# Finding the biaxial strain in the (110) plane that gives Ga2Pt (antifluorite) a chosen volume per atom

At which biaxial strain in the (110) plane does the volume per atom of Ga2Pt (antifluorite) reach 17.714 Å³, within 0.020 Å³? Calculations with PBE in CP2K 2026.2 answer this. The possible settings are -3, -2, -1 and 0 %. Values between them were not calculated.

A first calculation at -2 % yields 17.890 Å³.

The result so far was too high. Since stretching a crystal usually gives it more volume, the next run used -3 %. It gave 17.722 Å³. This is within the tolerance, and the search ended.